# Target band gap within crystals of space group C2/m that contain oxygen

Using r2SCAN in the unnamed code, candidates from 9 crystals of space group C2/m that contain oxygen are calculated one after another until one has a band gap of 2.10 eV, within 0.10 eV. Known formation energy of the candidates, from earlier calculations, is listed below.

| candidate | formation energy (eV/atom) |
|---|---|
| Sc2InCu3O6 | -2.157 |
| Ba2TaBiO6 | -2.770 |
| Ca2Nb2O7 | -3.172 |
| Ce3ZrO8 | -3.682 |
| Li3InCo2O6 | -1.760 |
| Y2ScCu3O6 | -2.589 |
| Cd2Bi2O7 | -0.922 |
| SrW2O6 | -2.561 |
| Si3SnO8 | -2.526 |

Among crystals of space group C2/m that contain oxygen, a higher formation energy has mostly gone with a smaller band gap in earlier results, and the choice follows this.

1. The search starts with Li3InCo2O6, which gives 1.90 eV.
2. Below the target. A lower formation energy is tried with Sc2InCu3O6 (-2.157 eV/atom), which gives 2.10 eV.

The match to 2.10 eV identifies this crystal as the one sought. Two runs were made in all.